Using CP2K with PBE, we search for the biaxial strain in the (001) plane at which TaSiSnC (Pmm2) reaches a density of states near the Fermi level of 0.539 states/eV per atom, within 0.006 states/eV per atom. Calculations are available only at the following settings: -2.4, -1.6, -0.8 and 0 %.

At 0 %, the first calculation gives 0.583 states/eV per atom. Since the first run already sat at one end of the range of settings and its value was too high, the remaining candidates all lie on one side of it. Of these, −1.6 % comes next, and it gives 0.528 states/eV per atom. The target lies between the results at −1.6 % and 0 %, so the next run is at −0.8 %, between the two. It gives 0.556 states/eV per atom. The results for −1.6 % and −0.8 % enclose the target of 0.539 states/eV per atom. These two settings are neighbours, so there is nothing in between to try, and neither result lies within the tolerance. The closest result is the one for −1.6 %, namely 0.528 states/eV per atom. On a straight line between the two, the target corresponds to roughly −1.29 %.